It is to be found which of 12 crystals of three elements reaches a Young's modulus of 111.38 GPa to within 8.00 GPa. For this, SevenNet-l3i5 calculations in SevenNet are run on one candidate at a time.

The volume per atom of each candidate, as known from earlier calculations, is listed in the following table.

```
candidate           volume per atom (Å³)
Mn3Ni3Sn2 (Amm2)                  13.706
Hf2TiO6 (C222)                    23.329
Cu2SiO4 (I4_1/amd)                11.089
AlFe3C (Pm-3m)                    10.587
Co2Ni2Pd (R-3m)                   11.806
SiTeO4 (Cmmm)                     10.951
Mn3Zn4Pt (Cmmm)                   13.925
Ta2AlRu3 (P4/mmm)                 15.247
Na2HCl (R-3m)                     19.440
Ti3NbO8 (C222)                    12.206
NiPdPt2 (Pmmm)                    14.522
B4SbP3 (Amm2)                     13.161
```

The selection is guided by a trend seen in earlier results for crystals of three elements: where the volume per atom is larger, the Young's modulus is mostly lower. A first calculation was made for Hf2TiO6, giving 42.11 GPa. Since the result was too low, Na2HCl was chosen next for its smaller volume per atom of 19.440 Å³. A value of 30.91 GPa was obtained. With Na2HCl, the result moved in the wrong direction, contrary to the rule of thumb. The volume per atom alone is evidently not decisive, and the search was carried on. To bring the result up, a candidate with a smaller volume per atom is needed. The next calculation is for Ta2AlRu3, with a volume per atom of 15.247 Å³, and gives 88.62 GPa. Drawing a straight line through the last two results gives a volume per atom of about 13.593 Å³ for the target. Among those left, Mn3Ni3Sn2 (13.706 Å³) is nearest, and it yielded 115.36 GPa. With 115.36 GPa, Mn3Ni3Sn2 meets the target. In total, four runs were made.